Among 9 crystals of two elements, we look for one with a density of 6.9 g/cm³, within 0.1 g/cm³. Each candidate is calculated in turn with HSE06 in VASP 6.6.1. The mean atomic mass of each candidate is already known and listed below.

```
candidate           mean atomic mass (u)
InN (zinc blende)                     64
RuS2 (rutile)                         55
TaP (rock salt)                      106
LiN3 (C2/m)                           12
ZrS (NiAs type)                       62
SiGe (P3m1)                           50
Zn3Sn (Cu3Au type)                    79
BaSe (CsCl type)                     108
BAs (zinc blende)                     43
```

For crystals of two elements, previous calculations show a trend: the mean atomic mass and the density mostly rise together. A higher mean atomic mass therefore suggests a higher density.

First comes TaP, whose density is 11.1 g/cm³. Too high. The next candidate should have a lower mean atomic mass, so we take SiGe (50 u). Its result is 3.9 g/cm³. The last two results, joined by a straight line, reach the target at a mean atomic mass of about 73 u. Next comes Zn3Sn, the closest left at 79 u, which gives 7.2 g/cm³. The result is above the target. We turn to InN, whose mean atomic mass is lower at 64 u, and obtain 6.9 g/cm³. This result lies within the tolerance, which identifies the crystal being searched for.